# Screening crystals of space group R-3m by formation energy

We search 8 crystals of space group R-3m for a formation energy of -2.269 eV/atom, within 0.070 eV/atom. Candidates are calculated one by one with PBE+U in VASP.

As a guide, here is the known mean atomic mass of every candidate.

| candidate | mean atomic mass (u) |
|---|---|
| ZrMn6O8 | 36.59 |
| Rb2LiVF6 | 34.28 |
| Gd2Y2Fe3C6 | 56.30 |
| Ni2Sn2PbO8 | 53.08 |
| Na2V3ZnO8 | 28.01 |
| K4CaFe3F12 | 29.60 |
| NaMn2O3 | 30.14 |
| Cd2FeNi3O8 | 41.77 |

In crystals of space group R-3m, a higher mean atomic mass tends to come with a higher formation energy. Earlier results show this, and it steers the next pick.

First comes Gd2Y2Fe3C6, with a result of 0.489 eV/atom. Since the value is too high, the next candidate has a lower mean atomic mass. That is NaMn2O3, with 30.14 u. Its result is -1.828 eV/atom. That is too high. So we take a crystal with a lower mean atomic mass: Na2V3ZnO8, at 28.01 u. It gives -2.252 eV/atom. The target was -2.269 eV/atom, and this crystal meets it. We stop after three runs.